Tuning the share of Nb replaced by Hf to reach a chosen shear modulus for Nb2C (CdI2 type)

We wanted to find the share of Nb replaced by Hf at which the shear modulus of Nb2C (CdI2 type) came to 64 GPa, within 2 GPa, and answered this with PET-OMat-S calculations in UPET 0.3.1. Runs could be carried out only at 0, 33.3, 83.3 and 100 %, so the search was restricted to these settings.

The search started with a run at 83.3 %, which gave 52 GPa. Too low, but one run alone did not reveal which way to move. A run at 100 % followed and gave 49 GPa. The direction had been wrong. A run at 33.3 %, on the other side, gave 65 GPa. This fell within the tolerance, so the search was complete after three runs. An interpolation between the runs placed the exact value of 64 GPa at about 37.1 %.